### Target transverse speed of sound: a search over crystals of space group Cm

Which of 11 crystals of space group Cm has a transverse speed of sound of 1.792 km/s, within 0.090 km/s? We compute the transverse speed of sound one candidate at a time with PET-OMat-S in UPET.

The known mean atomic mass of each candidate:

```
candidate      mean atomic mass (u)
Ta3Nb3AsP5                     87.6
Ta2Nb2WMoC3N3                  75.5
CoNiPt6Si8                     94.5
Nb3CrC2                        59.1
HfW2SnN4O4                     65.4
SrCaLiPt                       82.4
Zn3CdHgTe5                    114.7
MnCrCd2Pt2                    120.3
Si9Ge                          32.5
Ga3Sn                          82.0
ScGa5N6                        39.8
```

Earlier results for crystals of space group Cm show that those with a higher mean atomic mass mostly have a lower transverse speed of sound, which guides the choice. First up is Si9Ge: 4.745 km/s. Too high. Next is CoNiPt6Si8, with the higher mean atomic mass of 94.5 u, giving 2.518 km/s. A straight line through the last two results puts the target at a mean atomic mass of about 114.7 u. Closest among those left is Zn3CdHgTe5 (114.7 u), which gives 1.746 km/s. That matches 1.792 km/s within tolerance, and this crystal is the one looked for, found after three runs.